**Selecting one of the crystals that contain platinum by maximum atomic spin moment**

Which of 8 crystals that contain platinum has a maximum atomic spin moment of 3.59 μB, within 0.06 μB? To answer this, candidates are calculated one after another using TPSS in VASP. The crystal structures were relaxed beforehand with PBE, a different method from the one used for the values here. The candidates and their density of states near the Fermi level, as obtained in earlier calculations, are tabulated below.

```
candidate    structure  DOS within 0.2 eV of the Fermi level (states/eV per atom)
FeCo2Pt2        I4/mmm                                                      0.830
Fe2Ni2PdPt3       Pmm2                                                      0.811
Ni2Pt           I4/mmm                                                      1.403
MnFeNiPt          Pmmm                                                      1.025
MnFeNi4Pt2        Pmm2                                                      0.631
CoPdPt            P3m1                                                      1.064
MnCoNi4Pt2        Pmm2                                                      0.984
Fe2Co2NiPt      P4/mmm                                                      0.809
```

Earlier results for crystals that contain platinum show that those with a higher density of states near the Fermi level mostly have a smaller maximum atomic spin moment, and this guides the choice of candidates.

Starting with Fe2Co2NiPt gives a maximum atomic spin moment of 2.79 μB. The result lies below the target. The next choice, MnFeNi4Pt2, has a lower density of states near the Fermi level of 0.631 states/eV per atom and gives 3.58 μB. That matches the target of 3.59 μB to within tolerance, so this crystal is the one sought, found after two runs.